Using MS2 in VASP, I search for the biaxial strain in the (0001) plane at which the effective hole mass of WS2 (R3m) equals 0.68 mₑ, within 0.01 mₑ. The crystal structures used here had already been relaxed with PBE+D3(BJ). For this question, I am limited to -3.6, -2.4, -1.2 and 0 %.

My first run is at −3.6 %. The result is 0.82 mₑ. At the extreme setting I started from, the result was too high. With just one direction left open, −2.4 % is next, and it gives 0.73 mₑ. If I draw a straight line through the last two results, it meets the target near −1.7 %. I run the closest available setting, −1.2 %, and obtain 0.68 mₑ. This is within the tolerance, so the search ends here.